Which of 12 crystals of space group I-42m has a minimum optical phonon frequency of 77 cm⁻¹, within 2 cm⁻¹? We calculate the minimum optical phonon frequency for one candidate at a time with PET-OMat-S in UPET 0.3.1.

The following table lists the bulk modulus for each candidate, taken from earlier calculations.

```
candidate	bulk modulus (GPa)
MgCd2HgS4	53
Mn2GaAgSe4	50
GaAgHg2Te4	35
NaGa2CuTe4	34
Rb3SbSe4	12
Li2Cu2MoS4	48
MgCu2SiS4	76
GaCu2AgSe4	59
NbCu3Se4	64
Ag3AsSe4	44
NaAlHg2S4	45
Zr2HfSiO8	213
```

Among crystals of space group I-42m, a higher bulk modulus mostly goes with a higher minimum optical phonon frequency, according to earlier results. The search uses this to choose among the candidates.

The search begins with MgCd2HgS4. Its minimum optical phonon frequency comes out at 43 cm⁻¹.

This is too low, so the next candidate has a higher bulk modulus: MgCu2SiS4, at 76 GPa. It gives 79 cm⁻¹.

That identifies the crystal in question, which ends the search after two runs.